We search for the share of N replaced by C that brings the lattice parameter a of Al2GaInN4 (Pm) to 5.370 Å ± 0.005 Å. All runs use MACE-MPA-0 in MACE 0.3.16. The choice of setting is limited to 0, 6.25, 12.5 and 25 %.

A first calculation at 0 % yields 5.279 Å. The search started at an end of the range. That result is too low. The remaining settings all lie on one side. We run 12.5 % next and obtain 5.305 Å. That moved toward the target but fell short. At 25 %, further on, the result is 5.370 Å. This value is within the tolerance of the target. The search took three runs in total.